Which of 10 crystals that contain tungsten has a band gap of 1.35 eV, within 0.01 eV? We calculate the band gap for one candidate at a time with HSE06@PBE in GPAW. A relaxation with rev-vdW-DF2 precedes these calculations and supplies the crystal structures. For all candidates, the mean atomic mass is available beforehand, as listed below.

| candidate | structure | mean atomic mass (u) |
|---|---|---|
| W3MoSe8 | Pmm2 | 107 |
| W2TeSe3 | Pmn2_1 | 122 |
| W4Te7S | Pm | 138 |
| WO2 | R3m | 72 |
| W2TeSe3 | C2/m | 122 |
| W3MoTe8 | Pmm2 | 139 |
| WMoTe4 | Pmmn | 132 |
| W3MoS8 | Pmm2 | 75 |
| W4Te3Se5 | Pm | 126 |
| W3TeS5 | Cm | 93 |

Among crystals that contain tungsten, a higher mean atomic mass mostly goes with a smaller band gap, according to earlier results. The search uses this to choose among the candidates.

The first candidate is W2TeSe3 (Pmn2_1), with a band gap of 1.29 eV. This is too low, so the next candidate has a lower mean atomic mass: W3MoSe8, at 107 u. It gives 1.35 eV. This meets the target of 1.35 eV, and the search stops after two runs.